This search looked for a net spin moment per atom of 0.59 μB, within 0.03 μB, among 10 films that contain nickel. The net spin moment per atom was computed candidate by candidate with BLYP in SIESTA. All structures were taken from prior relaxations with PBE. Values of density of states near the Fermi level for all candidates were available from earlier calculations and are tabulated below.

```
candidate        crystal structure                     film  DOS within 0.2 eV of the Fermi level (states/eV per atom)
Ni2Pd(100)                    Immm                    6.6 Å                                                      1.868
FeCoNi(001)                      –  12 Å, Fe at the surface                                                      0.913
Ni2PtRu(100)                     –   9 Å, Ru at the surface                                                      1.695
NiPt(100)                        –   9 Å, Pt at the surface                                                      1.633
Ni2CuPt(100)                     –   9 Å, Cu at the surface                                                      1.308
FeCo2Ni2Pd(001)                  –  12 Å, Pd at the surface                                                      1.046
FeNi3(111)              Cu3Au type                    4.1 Å                                                      1.183
Ni2PdPt(100)                     –   9 Å, Pd at the surface                                                      1.531
FeCo2Ni2Ru(001)                  –  12 Å, Ru at the surface                                                      1.285
FeCo2Ni2Mo(001)                  –  12 Å, Mo at the surface                                                      1.191
```

For films that contain nickel, earlier results indicated that the net spin moment per atom was mostly smaller when the density of states near the Fermi level was higher. Candidates were picked on that basis.

The first calculation, for FeNi3(111), returned 1.19 μB.

The result lay above the target. The next candidate, NiPt(100), had a higher density of states near the Fermi level (1.633 states/eV per atom) and gave 0.57 μB.

It matched 0.59 μB within the tolerance, which identified it as the crystal looked for. The search took two runs.